Locating the share of Se replaced by S at which Rb2Se (antifluorite) reached the desired lattice parameter a

We sought the share of Se replaced by S at which Rb2Se (antifluorite) had a lattice parameter a of 7.9626 Å, within 0.0100 Å, and answered the question with PET-MAD-S 1.6+D3(BJ) in UPET. No settings other than 0, 25, 50, 75 and 100 % could be used for the runs.

The search began at 50 %, where the value came out at 7.8294 Å.

The value was too low. Since one run alone did not indicate the direction, a second one followed at 0 %, giving 7.9670 Å.

This lay within the tolerance of the target, and the search ended there after two runs.

Exactly 7.9626 Å would have required a setting of about 1.6 %, as interpolated between the runs.